At which pressure does the density of Na2O (antifluorite) reach 2.85 g/cm³, within 0.03 g/cm³? Calculations with PBE+D3(BJ) in GPAW answer this. The runs are limited to 0, 5, 10 and 15 GPa.

The search begins with a run at 15 GPa, which gives 3.00 g/cm³.

The value so far is too high. We know that pressure raises the density. This points to 5 GPa as the next setting. It gives 2.70 g/cm³.

A straight line through the two latest points suggests 10.0 GPa. Running at 10 GPa, as close as the settings allow, gives 2.86 g/cm³.

This is close enough to the target of 2.85 g/cm³. The search is complete.